### Screening crystals that contain indium for a target formation energy

In this exercise, we search 11 crystals that contain indium for one with a formation energy of -0.1671 eV/atom, to within 0.0400 eV/atom. Each candidate is calculated separately with r2SCAN in VASP.

Before starting, here is the mean atomic mass of every candidate:

```
candidate	mean atomic mass (u)
InCu2Ag (Pm)	87.45
In8CuAg3 (C222)	108.81
InSb (Pmna)	118.29
InAu3O2 (Cmme)	122.95
In3Sn (Fm-3m)	115.79
In4BSb4As (R-3m)	103.21
YIn4N5 (I4/mmm)	61.82
Ti3In3Ir2 (P-62m)	109.06
InAg (Imma)	111.34
Sc2Al2Ga2InN7 (Imm2)	35.44
InF3 (ReO3 type)	42.95
```

For crystals that contain indium, a higher mean atomic mass mostly goes with a higher formation energy, according to earlier results. This helps us decide which candidate to try.

1. Starting with InF3, we get a formation energy of -2.7851 eV/atom.
2. We need a higher result, which points to a higher mean atomic mass. InAu3O2, with 122.95 u, gives -0.1535 eV/atom.

This is within the tolerance, so this crystal is the one we were looking for.